# Which of the crystals that contain hafnium meets the longitudinal speed of sound target

Among 16 crystals that contain hafnium, one with a longitudinal speed of sound of 4.67 km/s, within 0.10 km/s, is sought. Each candidate gets its own PET-OMat-S calculation in UPET. From earlier calculations, mean nearest-neighbour distance for each candidate is as follows.

```
candidate           mean nearest-neighbour distance (Å)
Hf2TiNbO8 (C2/m)                                   2.04
Hf2NbNiSi4 (Pm)                                    2.47
Hf2NiRu (Immm)                                     2.76
HfZn (CsCl type)                                   2.86
HfTiGa4 (Pmmm)                                     2.64
ZrHfS (Imm2)                                       2.64
Hf2Ti2N3 (R3m)                                     2.17
Ba2Mg3ZrHfCo2 (Pm)                                 2.82
HfW5N6 (C2/m)                                      2.09
HfCr2N3 (I4/mmm)                                   2.04
HfTi2MoO8 (P2)                                     1.96
Hf3Nb2C2N3 (Imm2)                                  2.26
HfCoNi (P-4m2)                                     2.56
Y3HfN4 (Cmmm)                                      2.35
Hf2AlN (P6_3/mmc)                                  2.42
HfNiGe (P6_3mc)                                    2.51
```

In crystals that contain hafnium, mean nearest-neighbour distance is a useful guide, since earlier results mostly pair a larger mean nearest-neighbour distance with a lower longitudinal speed of sound. First candidate: Hf2TiNbO8, with a longitudinal speed of sound of 6.83 km/s. The value lies above the target. A larger mean nearest-neighbour distance is called for, and HfTiGa4, at 2.64 Å, gives 4.37 km/s. A linear estimate from the last two results points to a mean nearest-neighbour distance near 2.57 Å. The closest remaining candidate is HfCoNi, at 2.56 Å, which gives 4.70 km/s. Found after three runs: this crystal is within the tolerance of the target value.